The task is to find, among 13 crystals that contain barium, a crystal with a minimum direct gap of 4.19 eV, to within 0.10 eV, calculating one candidate at a time with HSE06@PBE in GPAW 26.7.0. The crystal structures were relaxed beforehand with PBEsol, and these calculations start from those structures.

The table below gives the mean atomic mass, which we already have for each candidate.

```
candidate	structure	mean atomic mass (u)
BaCaSn2O6	P4/mmm	51
Ba2Zr7O16	R-3	47
BaNa3LuSe4	P-43m	77
BaZnCl2F2	R-3m	52
BaSr4O5	Immm	57
Ba2MgSO6	Fm-3m	43
BaCa2S3	P-3m1	52
Ba2HfO4	I4/mmm	74
BaSe	rock salt	108
BaAl2B2O7	R32	27
BaLaAlO4	I4mm	52
BaInAs	P3m1	109
BaTeO3	P2_1/m	63
```

We lean on earlier results for crystals that contain barium here, which show that those with a higher mean atomic mass mostly have a smaller minimum direct gap.

We start with BaTeO3, and its minimum direct gap comes out as 3.69 eV.

Since that is too low, BaZnCl2F2, with a lower mean atomic mass of 52 u, is next. Result: 5.42 eV.

A straight line through the last two results puts the target at a mean atomic mass of about 60 u. Among the candidates left, BaSr4O5 comes nearest with 57 u, and it gives 4.12 eV.

That settles it: this crystal is the one we were looking for.